**Finding the right mean nearest-neighbour distance among crystals that contain gallium**

We looked among 13 crystals that contain gallium for one whose mean nearest-neighbour distance came to 2.0607 Å, within 0.0200 Å, calculating one candidate after another with MACE-MPA-0 in MACE 0.3.16.

The mean atomic mass was already known for every candidate, as the table below lists.

| candidate | mean atomic mass (u) |
|---|---|
| Ga2InAsP2 (Imm2) | 65 |
| Ga2CO (P3m1) | 42 |
| Ga5As3P2 (Cm) | 64 |
| AlGaIn5N7 (R3m) | 55 |
| LaGa3B4O12 (R32) | 29 |
| Ga7SbAs8 (Pm) | 76 |
| Ga7BiAs3N3 (R3m) | 69 |
| TaGaN2 (P3m1) | 70 |
| LuGaAg2O4 (P1) | 66 |
| NbGaO4 (Pmc2_1) | 38 |
| Ga5Sb4As (Imm2) | 91 |
| GaCuPt (half-Heusler) | 109 |
| Ba4AlGa3Si4H4 (P3m1) | 56 |

Earlier results for crystals that contain gallium showed that those with a higher mean atomic mass mostly had a larger mean nearest-neighbour distance, and this guided the choice. First came Ga2CO, and its mean nearest-neighbour distance turned out to be 1.9782 Å. Since the value was below the target, AlGaIn5N7 was tried next, with a higher mean atomic mass of 55 u. The result was 2.0699 Å. This crystal met the target, and the search ended there.